Finding the right share of Ta replaced by Ti for a target Debye temperature of TaC (rock salt)

The question here: at what share of Ta replaced by Ti does the Debye temperature of TaC (rock salt) reach 848 K, within 20 K? We answer it with PET-OMAD-S calculations in UPET 0.3.1. Keep in mind that the runs are limited to 0, 25, 50, 75 and 100 %.

We start at 0 % and get 488 K. We started at the edge of the range and landed too low. From here the search can only go one way, so we try 25 %. This gives 549 K. Closer, but short of the target, so the next run is at 50 %, a bit further. Result: 623 K. Right direction, too small a step. Going on to 100 % gives 862 K. That is within the tolerance, so the search ends here after four runs. If we interpolate between the runs, the value hits 848 K exactly at roughly 97.1 %.